## Search among point defects in crystals that contain gallium for a given maximum gap near the Fermi level

This entry seeks a crystal with a maximum gap near the Fermi level of 0.444 eV, within 0.090 eV, among 10 point defects in crystals that contain gallium. Each candidate is calculated in turn with PBEsol, using Quantum ESPRESSO 7.5.

The table below lists the distance to the site's neighbours for each candidate, taken from earlier calculations.

| candidate | crystal structure | defect | mean distance to neighbours (Å) |
|---|---|---|---|
| GaPbBO4 | Pnma | Si-doped, cell of 28 atoms | 1.82 |
| Ga2In2AsP3 | Pmm2 | 8.33% Ge | 2.50 |
| GaInP2 | P-4m2 | S-doped, cell of 32 atoms | 2.54 |
| Al3GaO6 | R3 | Hg-doped, cell of 40 atoms | 2.23 |
| Al2GaIn4P7 | R3m | 25% Zn | 2.38 |
| GaAlP2 | Pm | 25% Zn | 2.35 |
| GaP | I-4m2 | 25% Zn, +1.5% biaxial strain in the (001) plane | 2.34 |
| InGaZnO4 | R3m | Pb-doped, cell of 28 atoms | 2.16 |
| GaAl3N4 | P-43m | Se-doped, cell of 32 atoms | 2.35 |
| Al2Ga3N5 | Cm | 20% O | 2.07 |

Among point defects in crystals that contain gallium, a larger distance to the site's neighbours has mostly gone with a smaller maximum gap near the Fermi level in earlier results, and the choice is guided by this.

Ga2In2AsP3 with 8.33% Ge is taken first. Its maximum gap near the Fermi level is 0.296 eV. With the result below the target, Al2GaIn4P7 with 25% Zn follows, having a distance to the site's neighbours of 2.38 Å, which is smaller. Its result is 0.388 eV. The result falls within the tolerance of the target, so this is the crystal being sought.